Selection of a crystal by band gap from crystals of space group I-42m

To find which of 12 crystals of space group I-42m reaches a band gap of 0.37 eV to within 0.08 eV, candidates were calculated in turn using r2SCAN as implemented in VASP 6.6.1.

The mean atomic mass of each candidate is already known and is listed in the following table.

| candidate | mean atomic mass (u) |
|---|---|
| CaAg2SiO4 | 43.49 |
| MnCu2GeTe4 | 95.63 |
| Cu2AgPSe4 | 72.73 |
| Al4AsP3 | 34.47 |
| B4AsP3 | 26.39 |
| K3TaO8 | 35.52 |
| Ga4SbAs2P | 72.68 |
| MgAg2SnSe4 | 84.33 |
| BeCu2SnSe4 | 71.34 |
| Al3InP4 | 39.96 |
| Ga4AsP3 | 55.84 |
| MnCu2SnTe4 | 101.39 |

For crystals of space group I-42m, earlier calculations indicate that the band gap is mostly smaller where the mean atomic mass is higher. The search made use of this.

A calculation for Cu2AgPSe4, the first candidate, yields 0.54 eV. The result lies above the target, and the search moves to a higher mean atomic mass. For MnCu2GeTe4 (95.63 u) the calculation yields 0.00 eV. According to a linear estimate, the target corresponds to a mean atomic mass of about 79.94 u. The candidate closest to this among those left is MgAg2SnSe4 (84.33 u), with a result of 0.44 eV. This crystal is therefore the one that was sought, and the search ended there.